Among 11 crystals that contain tin, a crystal with a formation energy of -0.4016 eV/atom, within 0.0900 eV/atom, was sought. The formation energy was calculated for one candidate at a time with PBE in VASP 6.6.1.

For each candidate, the volume per atom is available from earlier calculations and is given in the following table.

| candidate | volume per atom (Å³) |
|---|---|
| Ti4Cr2AlSn4 (Immm) | 18.6 |
| Sr2ZrSnO6 (P4/mbm) | 14.0 |
| Sc2GeSnO6 (R3) | 12.8 |
| Gd3SnC (Pm-3m) | 24.2 |
| MgCd2SnSe4 (Pmm2) | 33.8 |
| TmNiSn (Pnma) | 19.8 |
| HfSnPb2O6 (R3m) | 14.5 |
| Si2GeSnO8 (C2) | 16.2 |
| Sn3TeSeS (Imm2) | 28.9 |
| Mg3SnO4 (C2/m) | 11.9 |
| Si3Sn5 (P-43m) | 30.0 |

The choice of candidates relied on earlier results for crystals that contain tin, in which the formation energy is mostly higher where the volume per atom is larger.

The calculation for Gd3SnC, taken first, yields -0.6389 eV/atom. To raise the result, a candidate with a larger volume per atom was selected: Sn3TeSeS, with 28.9 Å³. It gives -0.3444 eV/atom. This crystal meets the criterion, and the search stops here.